Among 10 crystals of three elements, one with an elastic constant C13 of 22.51 GPa within 4.00 GPa is the goal. We compute the elastic constant C13 candidate by candidate with PET-MAD-S 1.6 in UPET.

For each candidate, earlier calculations already provide the mean nearest-neighbour distance. The following table summarises these values.

```
candidate  structure  mean nearest-neighbour distance (Å)
Nb2BP       P6_3/mmc                                 2.36
Al5Sb3P2         R3m                                 2.50
Mg4TeS3         P3m1                                 2.49
Ga2InN3        I-4m2                                 1.99
HgPbTe2         P3m1                                 2.93
Zn6Te5S        P-4m2                                 2.58
Lu2ScTl9       P-3m1                                 3.28
Ta5NbN6        P-62m                                 2.08
SrCa2F6        P-3m1                                 2.36
Mg4Sb2O9       P-3c1                                 1.99
```

The search draws on a trend among crystals of three elements: in earlier results, those with a larger mean nearest-neighbour distance mostly show a lower elastic constant C13.

First in line is Zn6Te5S, with a calculated elastic constant C13 of 39.83 GPa.

Too high, so we pick a crystal with a larger mean nearest-neighbour distance. The choice is HgPbTe2, at 2.93 Å, which gives 19.85 GPa.

This matches the target of 22.51 GPa, and the search stops after two runs.